# Locating a target density within a set of crystals of space group P2_1/c

To find a crystal among 9 crystals of space group P2_1/c with a density of 5.207 g/cm³ (within 0.090 g/cm³), candidates were calculated one after another at the PET-OMat-S+D3(BJ) level using UPET.

The mean atomic mass of each candidate, which was already known, is listed in the following table.

```json
[
  {"candidate": "BiBr3", "mean atomic mass (u)": 112},
  {"candidate": "GaH3O3", "mean atomic mass (u)": 17},
  {"candidate": "ZnGeN2", "mean atomic mass (u)": 42},
  {"candidate": "InAgBr4", "mean atomic mass (u)": 90},
  {"candidate": "VOF3", "mean atomic mass (u)": 25},
  {"candidate": "RbInBr4", "mean atomic mass (u)": 87},
  {"candidate": "Se", "mean atomic mass (u)": 79},
  {"candidate": "InH3O3", "mean atomic mass (u)": 24},
  {"candidate": "AlH3O3", "mean atomic mass (u)": 11}
]
```

Since earlier results for crystals of space group P2_1/c show that a higher mean atomic mass mostly goes with a higher density, the candidates are chosen with this in mind.

1. Calculated first, GaH3O3 has a density of 3.644 g/cm³.
2. Being too low, this led us to a candidate with a higher mean atomic mass, namely Se (79 u), for which the calculation gives 4.435 g/cm³.
3. The value lies below the target, and the next candidate, BiBr3, has a higher mean atomic mass of 112 u. It yields 5.261 g/cm³.

The target of 5.207 g/cm³ is met by BiBr3, with 5.261 g/cm³, after three runs.